Search over pressure for a target band gap in BeS (zinc blende)

The question was at which pressure the band gap of BeS (zinc blende) reaches 2.843 eV, within 0.010 eV. We answered it with PBEsol calculations in GPAW 26.7.0. The possible settings were 0, 3, 6 and 9 GPa, and runs were restricted to these.

We started at 0 GPa, which gave 2.916 eV.

After the first run at the end of the range gave too high a value, the only settings left were on one side of it. We ran 6 GPa next. The result was 2.784 eV.

A straight line through the last two runs reached the target at about 3.3 GPa. The nearest available setting was 3 GPa, which gave 2.848 eV.

This was close enough to 2.843 eV, which ended the search after three runs.